Which biaxial strain in the (0001) plane brings the band gap of TaNbAg2O6 (R3) to 1.919 eV within 0.010 eV? Runs with PBEsol in GPAW 26.7.0 answer this. The search is limited to -3, -1.5, 0, +1.5 and +3 %. Runs at other settings are not possible.

We start at 0 %. The result is 1.737 eV. The value is too low, but the direction is not yet known. A second run at +3 % gives 1.922 eV. This is within the tolerance, so the search ends. An interpolation between runs puts exactly 1.919 eV at about +2.95 %.